The question here is which of 10 single layers that contain selenium reaches an electron affinity of 3.59 eV, within 0.06 eV. Candidates are calculated one after the other with r2SCAN, using VASP 6.6.1. All crystal structures in this set come from an earlier relaxation with PBEsol.

The following table collects the band gap of the candidates, as found in earlier calculations.

```
candidate    band gap (eV)
Bi2Se3               1.505
Ti2Se3S              0.675
MgSc2Se4             1.720
Hf2Se3S              0.876
ScSb3Te3Se3          0.845
P2Se3                2.056
Zr2Se3S              1.171
Pt2Se3S              1.690
Ga2In4TeSe5          1.593
PtSnSe4              1.065
```

Among single layers that contain selenium, earlier results suggest that the electron affinity mostly falls as the band gap rises. The search uses this to choose the next candidate.

The first candidate is Pt2Se3S, and its electron affinity comes out as 4.41 eV.

To bring the result down, the search picks a crystal with a larger band gap: P2Se3 (2.056 eV). It gives 3.57 eV.

This crystal fits the search, and no further candidates are needed.